Finding a target formation energy among crystals of the CsCl type that contain silicon

Sought is a crystal among 9 crystals of the CsCl type that contain silicon whose formation energy is 0.487 eV/atom (within 0.040 eV/atom). Candidates are calculated one after the other with PBE, using Quantum ESPRESSO. The mean nearest-neighbour distance of each candidate, known from earlier calculations, is listed in the table below.

```
candidate,mean nearest-neighbour distance (Å)
FeSi,2.3888
RuSi,2.5438
NiSi,2.4577
OsSi,2.5617
WSi,2.6474
CrSi,2.4994
InSi,3.0267
SiPb,3.1482
SiSn,3.0351
```

Among crystals of the CsCl type that contain silicon, a larger mean nearest-neighbour distance has mostly been found together with a higher formation energy in earlier results. The choice of the next candidate was guided by this. The search is started with NiSi. Its formation energy is found to be -0.263 eV/atom. The value lies below the target, and a candidate with a larger mean nearest-neighbour distance is taken: SiSn (3.0351 Å), which gives 0.485 eV/atom. This crystal matches the target of 0.487 eV/atom within the tolerance and is taken as the result of the search.